Among 11 crystals that contain magnesium, the task is to identify a crystal whose volume per atom equals 9.901 Å³ within 0.900 Å³. Each candidate in turn is calculated with r2SCAN+D3(BJ) in the unnamed plane-wave code. For all candidates the mean atomic mass is available in advance, as shown below.

| candidate | structure | mean atomic mass (u) |
|---|---|---|
| CaMgAlAgS4 | I-4 | 40.9 |
| MgSnO2 | P2_1/m | 43.8 |
| MgAs2O6 | C2/m | 30.0 |
| MgZn2CdTe4 | Pm | 97.2 |
| MgZnCd2Te4 | I-4 | 103.1 |
| MgGeAsP | I2_12_12_1 | 50.7 |
| Mg2TiSiO6 | R3 | 22.1 |
| Mg2ZnCdTe4 | Pm | 92.1 |
| Mg2GeSnO6 | C2/m | 33.6 |
| MgAsSe3 | R-3 | 67.2 |
| Li2Mg | Cmcm | 12.7 |

For crystals that contain magnesium, it is known from earlier results that the mean atomic mass and the volume per atom mostly rise together: those with a higher mean atomic mass tend to have a larger volume per atom. This served as a guide in choosing.

For CaMgAlAgS4, the first candidate, the volume per atom is 23.398 Å³. This is too high, so a crystal with a lower mean atomic mass is tried next: Mg2TiSiO6, whose mean atomic mass is 22.1 u. It gives 9.358 Å³. This crystal is therefore the one that was sought, found after two runs.